# Finding a suitable density of states near the Fermi level among crystals that contain niobium

Using PW91 in Quantum ESPRESSO, we calculate the density of states near the Fermi level of 11 crystals that contain niobium one at a time until one reaches 0.337 states/eV per atom, within 0.010 states/eV per atom. The crystal structures entering these calculations had been relaxed with PBE in a prior step.

The table below lists the mean atomic mass of each candidate, which is already known.

| candidate | structure | mean atomic mass (u) |
|---|---|---|
| ZrHfNb2WN5 | Imm2 | 70.9 |
| NbW4 | R-3m | 165.7 |
| Hf3NbC4 | R-3m | 84.6 |
| TaNb2WGe4 | R3m | 105.1 |
| NbC | P6_3/mmc | 52.5 |
| NbVN2 | P-6m2 | 43.0 |
| Zr3NbC4 | R-3m | 51.8 |
| ZrHfTaNb2N5 | Imm2 | 70.7 |
| NbSi2 | P6_422 | 49.7 |
| Sr2TiNbO6 | P4/mmm | 41.2 |
| NbN | wurtzite | 53.5 |

For crystals that contain niobium, earlier results indicate that the density of states near the Fermi level is mostly higher where the mean atomic mass is higher. This relation helps in choosing which candidate to try.

The first candidate is TaNb2WGe4, and its density of states near the Fermi level comes out as 0.569 states/eV per atom. This is too high, so a crystal with a lower mean atomic mass is chosen next: Sr2TiNbO6, with a mean atomic mass of 41.2 u. It gives 0.204 states/eV per atom. The last two results, joined by a straight line, point to a mean atomic mass of about 64.5 u. We take ZrHfTaNb2N5, whose mean atomic mass of 70.7 u is closest, and obtain 0.391 states/eV per atom. Since the value is too high, we move to a crystal with a lower mean atomic mass, namely NbN at 53.5 u. Its result is 0.303 states/eV per atom. The search can be summarised briefly. Its guiding rule and the values found so far indicate a mean atomic mass between 53.5 u and 70.7 u for the wanted crystal. No candidate left to try has a value in that window, and so the search concludes without a result. Across the four runs, the value nearest the mark was 0.303 states/eV per atom, obtained for NbN.